**Screening crystals that contain zirconium for a wanted longitudinal speed of sound**

The question for this entry: which of 12 crystals that contain zirconium has a longitudinal speed of sound of 7.9 km/s, within 0.2 km/s? We calculate the longitudinal speed of sound with r2SCAN in the unnamed plane-wave code, one candidate at a time. The following table collects the mean nearest-neighbour distance of the candidates from earlier calculations.

```
candidate,structure,mean nearest-neighbour distance (Å)
ZrSi2,Cmcm,2.57
ZrB2,P6/mmm,2.07
ZrGeTe,P4/nmm,2.87
ZrN,NiAs type,2.29
La2ZrHfO7,Imma,2.16
ZrTeO,P2_13,2.40
ZrHfSi4,P-1,2.56
ZrGe2SnO8,P-1,1.91
ZrTiC2,P-3m1,2.26
Zr2SnC,P6_3/mmc,2.51
Zr2BC,P-3m1,2.39
ZrTiN2,P4/mmm,2.21
```

Earlier results tell us that for crystals that contain zirconium, the longitudinal speed of sound is mostly lower when the mean nearest-neighbour distance is larger. That guides the choice here. Our first calculation is for ZrB2: 9.6 km/s. Too high. The next candidate is ZrN, with a larger mean nearest-neighbour distance of 2.29 Å, and it gives 8.0 km/s. That meets the target of 7.9 km/s within the tolerance, and the search stops here.